To find which of 15 crystals of space group P3m1 reaches a Debye temperature of 483 K to within 20 K, candidates were calculated in turn using PET-MAD-S 1.6 as implemented in UPET.

The candidates and their volume per atom, as known from earlier calculations, are set out below.

```
candidate,volume per atom (Å³)
MgZnCd2S4,23.20
Al3Ga3Sb5As,28.09
TaVN,11.86
HgCdTe2,35.41
AlGa3Sb2P2,24.46
YScGaN3,11.71
Ti3Al2RuN2,13.02
Al3Ga3Sb5P,27.61
Cd3HgTe2S2,30.15
Zn5HgTe4Se2,27.64
Mg2Cu4Se3S3,20.38
Ga5BAs2N4,13.36
LiInTe2,32.84
TaV2Si3C6,11.33
Nb4As3C,15.98
```

In earlier results for crystals of space group P3m1, the Debye temperature mostly falls as the volume per atom rises, and this relation guided which candidate came next.

Starting with Al3Ga3Sb5As, the calculation gives a Debye temperature of 276 K.

This is too low, so a crystal with a smaller volume per atom is taken next: Mg2Cu4Se3S3, with a volume per atom of 20.38 Å³. It gives 249 K.

For Mg2Cu4Se3S3, the value went in the opposite direction to that expected, so the volume per atom alone does not determine the outcome. As the value is below the target, YScGaN3 is chosen next for its smaller volume per atom of 11.71 Å³, and it gives 557 K.

A linear estimate from the two latest results places the target near a volume per atom of 13.79 Å³. The nearest remaining crystal is Ga5BAs2N4 (13.36 Å³), which yields 499 K.

Its result meets the target of 483 K within the tolerance, which identifies it as the crystal sought.